Finding a crystal with a given band gap among crystals of four elements

This search looks through 9 crystals of four elements for a band gap of 3.142 eV, within 0.100 eV. I ran r2SCAN calculations in VASP 6.6.1 for one candidate after another.

The table below gives the mean nearest-neighbour distance of each candidate, taken from earlier calculations.

```
candidate   structure  mean nearest-neighbour distance (Å)
Ti2SiSnO8        Imm2                               1.8643
TiTaW2Si4        Pmm2                               2.5577
Cu2Pt2Te3S     I4/mmm                               2.6139
ZrNbGe2O6        Amm2                               1.9253
KMgScH6         P-6m2                               2.1074
Ba2NiWO6        Fm-3m                               2.1368
TaNb2Ru2W        P4mm                               2.7408
Sc2AsPO8        I-4m2                               1.7046
Al2InSbP2        Imm2                               2.4522
```

I guide the choice by a trend seen in earlier results for crystals of four elements: those with a larger mean nearest-neighbour distance mostly have a smaller band gap. I started with TiTaW2Si4 and obtained 0.000 eV. Since the value falls short of the target, I took ZrNbGe2O6, whose mean nearest-neighbour distance is smaller at 1.9253 Å. The result was 0.000 eV. The result is below the target. Next came Sc2AsPO8, with a smaller mean nearest-neighbour distance of 1.7046 Å, which gave 4.888 eV. A straight line through the last two results puts the target at a mean nearest-neighbour distance of about 1.7834 Å. Of the remaining candidates, Ti2SiSnO8 comes nearest (1.8643 Å), and it gave 2.078 eV. I stopped after four runs without finding the crystal. Given the search rule and my results, its mean nearest-neighbour distance should lie between 1.7046 Å and 1.8643 Å, and every untried candidate falls outside that range. The best I reached was 2.078 eV for Ti2SiSnO8.